For V2O5 (Pmmn), the volume per atom is to be brought to 12.95 Å³, within 0.01 Å³, by choice of biaxial strain in the (001) plane. Each run is a calculation with MACE-MPA-0+D3(BJ) in MACE 0.3.16. Admissible settings: -3.6, -2.4, -1.2 and 0 %. No intermediate values can be computed.

The search begins at 0 %, where the value is 13.08 Å³. The current result is too high. It is known that stretching a crystal usually gives it more volume. The search therefore moves to −1.2 %, which yields 13.02 Å³. A line through the last two points meets the target at about −2.6 %. The run at −2.4 %, the nearest setting, yields 13.01 Å³. The last step went the right way but not far enough, so the next run is at −3.6 %, further on. It gives 12.95 Å³. The result lies within the tolerance, and the search stops here, after four runs.